**Finding the pressure that gives In3Cu5O4 (Cm) a chosen lattice parameter b**

Using MACE-MPA-0 in MACE, I searched for the pressure at which In3Cu5O4 (Cm) has a lattice parameter b of 6.18 Å, with a tolerance of 0.01 Å. It should be said that runs could only be carried out at 0, 1.5, 3, 4.5 and 6 GPa, and no intermediate settings were considered.

I started at 0 GPa, which gives 6.22 Å.

It is known that pressure usually shortens the lattice parameters. As the result up to this point was too high, this pointed towards 3 GPa, which gave 6.10 Å.

A straight line through the last two runs reaches the target at about 1.0 GPa. The nearest available setting is 1.5 GPa, which gives 6.16 Å.

None of the available settings met the tolerance. The target, 6.18 Å, lies between the results for 0 GPa and 1.5 GPa, two neighbouring settings, and 1.5 GPa comes closest with 6.16 Å. Drawing a straight line between the two results gives an estimate of about 1.0 GPa for the target.